The task is to find, among 11 copper-doped crystals, a crystal with a substitution energy of 9.4 eV, within 0.5 eV. The substitution energy is computed for one candidate after another, using PBEsol in Quantum ESPRESSO.

Before starting, we collect the distance to the site's neighbours of each candidate. These results come from earlier calculations and appear in the table below.

```json
[
  {"candidate": "CoNiB2", "crystal structure": "C2/m", "defect": "Cu-doped, cell of 24 atoms", "mean distance to neighbours (Å)": 2.176},
  {"candidate": "Au", "crystal structure": "bcc", "defect": "Cu-doped, cell of 32 atoms", "mean distance to neighbours (Å)": 2.716},
  {"candidate": "ZrHfO4", "crystal structure": "P-4m2", "defect": "Cu-doped, cell of 24 atoms", "mean distance to neighbours (Å)": 1.959},
  {"candidate": "MnAu", "crystal structure": "CsCl type", "defect": "Cu-doped, cell of 32 atoms", "mean distance to neighbours (Å)": 2.726},
  {"candidate": "MgZnO2", "crystal structure": "P3m1", "defect": "Cu-doped, cell of 36 atoms", "mean distance to neighbours (Å)": 1.985},
  {"candidate": "Al2CoPt", "crystal structure": "P4/mmm", "defect": "Cu-doped, cell of 32 atoms", "mean distance to neighbours (Å)": 2.514},
  {"candidate": "Cs2PtF6", "crystal structure": "Fm-3m", "defect": "Cu-doped, cell of 36 atoms", "mean distance to neighbours (Å)": 1.874},
  {"candidate": "FeCo", "crystal structure": "CsCl type", "defect": "Cu-doped, cell of 32 atoms", "mean distance to neighbours (Å)": 2.445},
  {"candidate": "Fe3Pt", "crystal structure": "Cu3Au type", "defect": "Cu-doped, cell of 32 atoms", "mean distance to neighbours (Å)": 2.547},
  {"candidate": "SrTiO3", "crystal structure": "I4/mcm", "defect": "Cu-doped, cell of 40 atoms", "mean distance to neighbours (Å)": 1.944},
  {"candidate": "HfO2", "crystal structure": "P2_1/c", "defect": "Cu-doped, cell of 24 atoms", "mean distance to neighbours (Å)": 2.132}
]
```

Earlier results for copper-doped crystals show a trend. Those with a larger distance to the site's neighbours mostly have a lower substitution energy. We use this to guide the choice.

A first calculation for Cu-doped MgZnO2 yields a substitution energy of 2.7 eV. We are below the target. We therefore move to a smaller distance to the site's neighbours. The candidate Cu-doped SrTiO3 has 1.944 Å and gives 9.6 eV. This lies within the tolerance. The search therefore stops at this crystal.